At which pressure does the minimum direct gap of Al2O3 (R-3c) come to 6.28 eV, within 0.01 eV? This was answered with PBE calculations in FLEUR MaX-R8.1. Before these calculations, the structures were relaxed with PBEsol. Runs were possible only at 0, 1.5, 3 and 6 GPa.

A first calculation at 6 GPa returned 6.42 eV.

Since the opening run sat at the edge of the available settings and came out too high, only one direction was left to search. 3 GPa followed and returned 6.28 eV.

That met the target of 6.28 eV within the tolerance, which closed the search.